## Finding a wanted band gap among crystals that contain nitrogen

I have 10 crystals that contain nitrogen to choose from and want one with a band gap of 3.087 eV, within 0.100 eV. The band gap is calculated with HSE06@PBE in GPAW 26.7.0, candidate by candidate. The crystal structures used here had already been relaxed with PBE. The mean atomic mass of each candidate is already known and is listed below.

```
candidate	structure	mean atomic mass (u)
Al3Ga3P5N	Pmm2	38
Al3InN4	P3m1	31
RbAgC2N2	R-3	41
Ca2HN	P-3m1	24
Al7BN8	P3m1	19
Hf5GeN8	R-3m	77
Al3B5N8	C2	15
GeSn2N4	I-42d	52
Ge3N4	P31c	39
Y3Al2BN6	P3m1	35
```

Earlier results on crystals that contain nitrogen link a higher mean atomic mass to a smaller band gap in most cases, and I rely on that when picking candidates.

I start with GeSn2N4, whose band gap comes out as 1.391 eV.

Since the value is too low, I choose a crystal with a lower mean atomic mass, namely Al3InN4 at 31 u. Its result is 2.463 eV.

From the last two results, a straight line suggests a mean atomic mass near 19 u. I take Al7BN8, the nearest of those left at 19 u, and obtain 5.228 eV.

A straight line through the last two results puts the target at a mean atomic mass of about 28 u. Of the crystals left, Ca2HN comes nearest, with 24 u, and it gives 2.733 eV.

Here the search comes to an end with no crystal found. Everything I have computed, read together with the rule I followed, points to a mean atomic mass between 19 u and 24 u. None of the candidates I have left untried lies there. The closest value came from Ca2HN, with 2.733 eV.